# Searching over biaxial strain in the (010) plane for a target density in CoNiPt2 (Cmmm)

I looked for the biaxial strain in the (010) plane at which CoNiPt2 (Cmmm) has a density of 15.52 g/cm³, allowing 0.02 g/cm³ either way, and used PET-OMat-S in UPET for every run. Runs can be done at -1, 0, +1 and +2 % and at no other setting.

The search began at 0 %, with a result of 15.77 g/cm³. At this point the result was too high. It is known that stretching a crystal usually lowers its density, and that told me which side to search on. The next setting was +1 %, with a result of 15.63 g/cm³. Following a straight line through the last two runs leads to about +1.8 %. The nearest available setting, +2 %, gave 15.51 g/cm³. Since this lies within the tolerance, no further runs were needed. The search took three runs in total.